Using LAK in VASP, we will calculate the effective electron mass of 14 crystals of four elements one by one until we find one at 0.424 mₑ, allowing a deviation of 0.020 mₑ. The structures used here were relaxed beforehand with a different method, PBEsol.

Before we start, let's look at the band gap of each candidate, as found in earlier calculations.

| candidate | structure | band gap (eV) |
|---|---|---|
| ZrTiNi2Sn2 | P-4m2 | 0.638 |
| Ti5Pt5Si2Ge3 | R3m | 1.180 |
| Cd3HgTe2S2 | Cm | 0.599 |
| HfGePbO6 | P2 | 2.545 |
| ScAlBi2O6 | R3 | 3.608 |
| LiLu4InS8 | F-43m | 1.693 |
| BiSbTe2Se | Cm | 0.377 |
| BaSrTi2O6 | Fm-3m | 2.416 |
| AlGaInSb3 | P3m1 | 0.389 |
| MgZnCd4O6 | Cm | 0.897 |
| BaSrZr2O6 | Fm-3m | 3.994 |
| HfSi4GeN8 | P1 | 3.329 |
| Na8TiSiO8 | P1 | 3.752 |
| ZrTiGe2O6 | P4mm | 1.967 |

For crystals of four elements, earlier results show a common pattern: when the band gap is larger, the effective electron mass is mostly larger as well. Let's use that to pick candidates.

First on the list is HfSi4GeN8, which gives an effective electron mass of 0.668 mₑ. That is too high, so next is a crystal with a smaller band gap: ZrTiGe2O6, at 1.967 eV. It gives 0.423 mₑ. This is the crystal we were looking for, so the search is finished.